Which biaxial strain in the (10-10) plane brings the band gap of AlInO3 (R32) to 2.264 eV, within 0.010 eV? Calculations with LDA in CP2K 2026.2 can answer this. Structural relaxation was carried out separately, with PBEsol, prior to these calculations. No settings other than -2, -1, 0, +1 and +2 % can be used for the runs.

At 0 %, the calculation gives 2.447 eV. That is too high, and a single run does not show which way to go, so the next run was at +2 %. It gave 2.264 eV. This lies within the tolerance, so the search ends here.